Among 9 point defects in crystals that contain barium, I looked for one with a change in volume per atom of −1.150 %, within 0.200 %. I calculated the change in volume per atom with r2SCAN in GPAW, one candidate at a time.

The table below lists the distance to the site's neighbours of each candidate, taken from earlier calculations.

```
candidate  crystal structure                      defect  mean distance to neighbours (Å)
BaBiO3                  C2/m                     16.7% C                           2.1940
BaI2                   P-62m  Br-doped, cell of 27 atoms                           3.3617
BaHf2PbO6               Pmm2                     16.7% N                           2.2309
Ba2LaNbO6               C2/m                    16.7% Cl                           2.6462
BaRu2As2              I4/mmm                      25% Zn                           2.4888
Ba2SiTe4              P2_1/m  La-doped, cell of 28 atoms                           3.3868
Ba2HfRuO6             P4/mmm                     8.33% F                           2.2059
Ba2ZrSnO6             P4/mmm                     16.7% N                           2.1132
Ba2YCu3O6             P4/mmm                     16.7% C                           1.8761
```

For point defects in crystals that contain barium, the earlier data suggest a pattern: the distance to the site's neighbours and the change in volume per atom mostly move in opposite directions. So when I needed a smaller change in volume per atom, I looked at candidates with a larger distance to the site's neighbours.

For the first candidate, La-doped Ba2SiTe4, I obtained −2.008 %.

The value lies below the target, so I went on to Br-doped BaI2, whose distance to the site's neighbours is smaller (3.3617 Å). It gave −1.173 %.

With this result within the tolerance, the search is over after two runs, and this is the crystal I was after.